# Dependence of the uniaxial stress of CuAg2Sn (Pmm2) on the strain along [001] under uniaxial stress

At what strain along [001] under uniaxial stress does the uniaxial stress of CuAg2Sn (Pmm2) come to 0.6 GPa, within 0.1 GPa? To find out, calculations were run with LDA in SIESTA 5.4.2. Calculations are available only at the settings -1, -0.5, +0.5 and +1 %.

Starting at -1 %, the calculation produces -0.8 GPa. It is established that more stretching needs more tensile stress. Since the value so far is too low, the search moved to +0.5 %, where the calculation gave 0.3 GPa. From the last two runs, a linear estimate puts the target at roughly +0.91 %. At +1 %, the nearest setting available, the result is 0.6 GPa. The result falls within the tolerance, which ends the search after three runs.